At which shear strain between [001] and [110] does the mean nearest-neighbour distance of NbRu2Mo (I4/mmm) reach 2.68 Å, within 0.01 Å? We answer this with PET-MAD-S 1.6 calculations in UPET. Calculations are available only at 0, +1.8, +3.6 and +5.4 %.

The search begins at 0 %, with a result of 2.74 Å. The opening run at the edge of the range produced a value that is too high. With one side excluded, the search continues at +1.8 %, which yields 2.72 Å. A linear estimate from the last two points places the target near +5.4 %. We run the closest setting, +5.4 %, and obtain 2.68 Å. This lies within the tolerance, and the search ends after three runs.

The table below summarizes every run in chronological order.

<table>
<tr><th>strain (%)</th><th>mean nearest-neighbour distance (Å)</th></tr>
<tr><td>0</td><td>2.74</td></tr>
<tr><td>1.8</td><td>2.72</td></tr>
<tr><td>5.4</td><td>2.68</td></tr>
</table>